A crystal is sought among 11 crystals that contain mercury whose effective hole mass lies within 0.010 mₑ of 0.411 mₑ. The candidates are calculated in turn with LDA, run in CP2K 2026.2. The minimum direct gap of each candidate is known from earlier calculations and is listed below.

\begin{tabular}{lrr}
\hline
candidate & structure & minimum direct gap (eV) \\
\hline
MgHgS2 & P3m1 & 0.60 \\
MgCdHgS3 & P3m1 & 0.56 \\
Mg7HgSe2S6 & Cm & 1.75 \\
CdHgI4 & P-4m2 & 1.36 \\
Cs2HgSnTe4 & I-42m & 1.03 \\
CaHgSO & P6\_3mc & 0.69 \\
MgHgS2 & P-4m2 & 0.97 \\
Zn2HgSeS2 & P3m1 & 0.48 \\
ZnCdHgTe3 & Imm2 & 0.32 \\
HgPb3Se4 & R3m & 0.68 \\
Zn5HgS6 & P3m1 & 0.91 \\
\hline
\end{tabular}

Among crystals that contain mercury, earlier results show a common trend: the larger the minimum direct gap, the larger the effective hole mass, in most cases. This trend directs the search. For Zn2HgSeS2, chosen first, the result is 0.168 mₑ. This is too low, so a crystal with a larger minimum direct gap is taken next: MgHgS2 (P-4m2), with 0.97 eV. It gives 0.297 mₑ. The last two points, taken on a straight line, give about 1.40 eV as the minimum direct gap for the target. The nearest remaining crystal is CdHgI4, at 1.36 eV, and it yields 0.474 mₑ. The result is above the target. The next candidate should have a smaller minimum direct gap, and Cs2HgSnTe4 (minimum direct gap 1.03 eV) gives 0.460 mₑ. After four runs, the search stops. The guiding rule, applied to the results so far, calls for a minimum direct gap between 0.97 eV and 1.03 eV, and no candidate that remains untried has a minimum direct gap in that interval. The nearest value was found for Cs2HgSnTe4: 0.460 mₑ.